Runs with PBEsol in VASP are to find the biaxial strain in the (100) plane at which the minimum direct gap of Li2AgCl3 (Immm) is 3.44 eV, within 0.01 eV. The settings are limited to 0, +0.8, +1.6 and +2.4 %.

First run at 0 %: 3.51 eV. Value too high at the extreme setting of the first run. That leaves settings on one side only. Next: +0.8 %, giving 3.45 eV. That meets the target of 3.44 eV within tolerance after two runs. Search complete.